This search looks for the pressure at which ZnSnO3 (R32) reaches a lattice parameter c of 14.09 Å, within 0.04 Å. I ran the calculations with PBE+D3(BJ) in CP2K. Calculations can be carried out at 0, 5, 10 and 15 GPa and at no other setting.

I started at 0 GPa and obtained 14.36 Å. The last value was too high. Because pressure usually shortens the lattice parameters, I chose 5 GPa for the next run, and it gave 14.17 Å.

That moved toward the target but fell short. Going further, to 10 GPa, gave 13.99 Å. I found no setting that gives 14.09 Å within the tolerance. The settings 5 GPa and 10 GPa are adjacent, and their results lie on either side of the target without reaching it. Of the two, 5 GPa comes closest with 14.17 Å. Interpolating linearly, the target would be reached at about 7.2 GPa.